# Finding the pressure that gives ZrTiPb2O6 (P4/mmm) the wanted lattice parameter a

Which pressure gives ZrTiPb2O6 (P4/mmm) a lattice parameter a of 3.996 Å, within 0.003 Å? Calculations with PBEsol in GPAW settle this. Only 0, 2.5, 5 and 7.5 GPa are available as settings for the runs.

We start at 0 GPa and get 4.048 Å. The current value is too high. Physics tells us that pressure usually shortens the lattice parameters. On that basis we pick 2.5 GPa next and get 4.030 Å.

A straight line through the last two runs reaches the target at about 7.2 GPa. The nearest available setting is 7.5 GPa, which gives 3.995 Å. This meets the target of 3.996 Å within the tolerance, which ends the search after three runs.